# Search for the pressure that gives ZnTe (zinc blende) the wanted minimum direct gap

The aim is to find the pressure at which ZnTe (zinc blende) has a minimum direct gap of 1.48 eV (within 0.01 eV), using PBE calculations carried out with GPAW. For every crystal, the structure entering these calculations had first been relaxed with PBEsol. Only the settings 0, 0.5, 1, 1.5 and 2 GPa were accessible in the calculations.

The search begins at 0 GPa, where the result is 1.39 eV. The first run was made at one end of the available range, and its result was too low. Only settings on one side of it therefore remain, and the next run uses 1 GPa, which gives 1.48 eV. The result meets the target of 1.48 eV within the tolerance, which ends the search.